**Which of the crystals that contain lead has the required effective hole mass?**

Here we search 14 crystals that contain lead for an effective hole mass of 0.25 mₑ, allowing 0.05 mₑ either way. Every calculation is an r2SCAN run in the unnamed plane-wave code, made for one candidate before moving on. The crystal structures had been relaxed beforehand with PBEsol.

The following table lists the minimum direct gap of the candidates, as found in earlier calculations.

\begin{tabular}{lrr}
\hline
candidate & structure & minimum direct gap (eV) \\
\hline
RbTlPb2I6 & P4/mmm & 1.689 \\
ZnPb6Se7 & R-3m & 0.453 \\
CdPb3Te4 & R-3m & 1.048 \\
Tl2Pb3O5F2 & I4/mmm & 1.746 \\
Ba2SnPbO6 & I4/m & 0.836 \\
ZrTiPb2O6 & Amm2 & 2.639 \\
Sc2Pb3O5F2 & I4/mmm & 2.860 \\
MgPb6Se7 & R-3m & 0.610 \\
Ba2PbAs2 & Cmc2\_1 & 0.801 \\
Hf2Pb3S7 & I4/mmm & 1.548 \\
CdPb6Se7 & R-3m & 0.616 \\
Cu4PbP10 & R3m & 1.065 \\
MoPbO5 & Amm2 & 0.965 \\
ZnPb6Te7 & R-3m & 0.816 \\
\hline
\end{tabular}

We are guided by earlier results for crystals that contain lead: within this group, a larger minimum direct gap mostly goes with a larger effective hole mass.

Starting with ZnPb6Se7, the calculation gives 0.12 mₑ. The target has not been reached, and so the next choice is CdPb6Se7, with a larger minimum direct gap (0.616 eV). This gives 0.16 mₑ. A linear estimate from the last two results points to a minimum direct gap of roughly 0.983 eV. Among those not yet tried, MoPbO5 lies nearest with 0.965 eV, and we obtain 1.78 mₑ. To bring the value down, we move to Ba2PbAs2, whose minimum direct gap of 0.801 eV is smaller. Its result is 0.30 mₑ. That matches the target of 0.25 mₑ, so this crystal is the one sought.